At which biaxial strain in the (001) plane does W2MoO9 (Cmmm) have a minimum direct gap of 1.33 eV, within 0.01 eV? This is determined with r2SCAN calculations in VASP 6.6.1. The available settings are limited to -2.25, -1.5, -0.75 and 0 %. No other values can be run.

The first run, at −1.5 %, gives 1.43 eV. This is too high, and one run does not show which direction lowers it. A second run at −0.75 % gives 1.38 eV.

A linear estimate from the last two runs puts the target at about 0.00 %. The run at 0 %, the closest setting, gives 1.33 eV. This is close enough to 1.33 eV. The search is complete.